# Worked example: choosing from films with (001) faces that contain copper by net spin moment per atom

Which of 11 films with (001) faces that contain copper has a net spin moment per atom of 0.6 μB, to within 0.1 μB? The net spin moment per atom is calculated with PBE in VASP 6.6.1, one candidate at a time. We begin with the mean nearest-neighbour distance of each candidate, known from previous calculations and set out below.

| candidate | crystal structure | film | mean nearest-neighbour distance (Å) |
|---|---|---|---|
| ZrTiCu2(001) | – | 12 Å, Zr at the surface | 2.626 |
| FeNiCuO3(001) | – | 13 Å, Cu at the surface | 2.057 |
| AlCo2Cu2(001) | I4/mmm | 21.9 Å | 2.461 |
| Ti3Al2Cu(001) | P2/m | 13.6 Å | 2.684 |
| FeNiCu3(001) | – | 11 Å, Fe at the surface | 2.470 |
| Co2Cu(001) | C2/m | 11.3 Å | 2.425 |
| Fe3Cu2(001) | – | 9 Å, Cu at the surface | 2.460 |
| Co3Cu2(001) | Immm | 19.0 Å | 2.450 |
| NiCu3Pt(001) | – | 13 Å, Ni at the surface | 2.515 |
| CoCu2(001) | I4/mmm | 16.8 Å | 2.493 |
| Mn3Cu2O5(001) | – | 11 Å, Cu at the surface | 2.029 |

We are guided by earlier results for films with (001) faces that contain copper: within this group, a larger mean nearest-neighbour distance mostly goes with a smaller net spin moment per atom.

For the first candidate, Co2Cu(001), we obtain a net spin moment per atom of 1.1 μB.

Since the value is too high, we choose ZrTiCu2(001), with a larger mean nearest-neighbour distance of 2.626 Å, and obtain 0.1 μB.

A linear estimate from the last two results points to a mean nearest-neighbour distance of roughly 2.526 Å. Among those not yet tried, NiCu3Pt(001) lies nearest with 2.515 Å, and we obtain 0.1 μB.

Since the value is too low, we choose Fe3Cu2(001), with a smaller mean nearest-neighbour distance of 2.460 Å, and obtain 1.5 μB.

The straight line through the last pair of results reaches the target at a mean nearest-neighbour distance of about 2.495 Å. We therefore take CoCu2(001), whose mean nearest-neighbour distance is 2.493 Å, and find 0.6 μB.

This is the crystal that meets the target of 0.6 μB, and we stop after five runs.